**A target volume per atom among crystals of space group I4mm**

Using PET-OMat-S in UPET 0.3.1, we work through 9 crystals of space group I4mm, one at a time, in search of a volume per atom of 19.955 Å³ within 0.400 Å³.

Each candidate comes with a known mean atomic mass, collected in the table below.

| candidate | mean atomic mass (u) |
|---|---|
| GaIn6As2P5 | 76 |
| CoPtRuSi6 | 58 |
| HfWO5 | 63 |
| SrYCoO4 | 43 |
| Ta3NbGe4Bi2Sb2 | 132 |
| ZrHfIn6 | 120 |
| CoPdRuSi6 | 48 |
| CoNiCu | 60 |
| SrIrGe3 | 100 |

For crystals of space group I4mm, earlier results link a higher mean atomic mass to a mostly larger volume per atom, and the search relies on this link. For the first candidate, SrIrGe3, the calculation yields 20.837 Å³. We continue with GaIn6As2P5, whose mean atomic mass is lower at 76 u, because the last result is too high. This yields 21.959 Å³. The result for GaIn6As2P5 goes against the rule of thumb and away from the target, showing that the mean atomic mass does not settle the question alone. Since the result is too high, the next candidate has a lower mean atomic mass. We choose CoNiCu (60 u) and obtain 11.143 Å³. The last two results, joined by a straight line, point to a mean atomic mass of about 73 u. Among the candidates left, HfWO5 with 63 u is nearest, and its result is 19.795 Å³. With this value within the tolerance, the search has found its crystal after four runs.